## Search for a target defect formation energy among titanium vacancies in crystals that contain silicon

We search 10 titanium vacancies in crystals that contain silicon for a defect formation energy of 3.16 eV, allowing a tolerance of 0.07 eV. Each candidate is treated individually with UPET at the PET-OMAD-S level. Earlier calculations provide the maximum shift of a host atom for every candidate, as summarised in the following table.

| candidate | crystal structure | defect | max. shift of a host atom (Å) |
|---|---|---|---|
| TiSiGe | Fdd2 | Ti vacancy, cell of 35 atoms | 0.143 |
| Ti3NbSi4 | Pmmm | Ti vacancy (next to 8 Si and 4 Ti), cell of 31 atoms | 0.155 |
| TiNbSi4 | Amm2 | Ti vacancy, cell of 29 atoms | 0.171 |
| HfTiSi2 | Pmn2_1 | Ti vacancy, cell of 31 atoms | 0.127 |
| Ti4Si3Ge | Cmmm | Ti vacancy (site 2 of 5), cell of 31 atoms | 0.203 |
| Ti2Si3Ge | C2 | Ti vacancy (next to 2 Ge and 8 Si), cell of 35 atoms | 0.178 |
| TiMo2Si6 | C222 | Ti vacancy, cell of 35 atoms | 0.096 |
| Ti4NiPt3Si8 | Pm | Ti vacancy (next to 2 Pt and 6 Si), cell of 31 atoms | 0.571 |
| TiPdSi2 | Pmn2_1 | Ti vacancy, cell of 31 atoms | 0.404 |
| ZrTiSi2 | Pmn2_1 | Ti vacancy, cell of 31 atoms | 0.123 |

Among titanium vacancies in crystals that contain silicon, previous calculations indicate that a larger maximum shift of a host atom generally accompanies a lower defect formation energy, and the selection is made accordingly.

The search starts with the Ti vacancy in TiNbSi4, which gives 2.65 eV. This result is too low, so a crystal with a smaller maximum shift of a host atom is chosen next: the Ti vacancy in TiMo2Si6, with a maximum shift of a host atom of 0.096 Å. It gives 3.27 eV. The linear estimate based on the preceding two results gives a maximum shift of a host atom of roughly 0.109 Å. We therefore calculate the Ti vacancy in ZrTiSi2 (0.123 Å), the closest remaining candidate, and obtain 3.18 eV. With this result, the desired crystal has been found after three runs in total.